Runs with MACE-MPA-0 in MACE are used to pin down the biaxial strain in the (0001) plane at which the strain normal to the plane of SiC (R3m) equals 0.586 %, to within 0.060 %. We can run at -2.4, -1.2, +1.2 and +2.4 % and at no other settings.

At +2.4 % the calculation returns −0.548 %. Current result too low. Physically, a crystal that is stretched in a plane usually gets thinner across it. That points towards −1.2 %, which returns 0.288 %.

Drawing a straight line through the last two points puts the target near −2.5 %. We run the nearest available setting, −2.4 %, and get 0.586 %. That is near enough to 0.586 %. Search finished after three runs.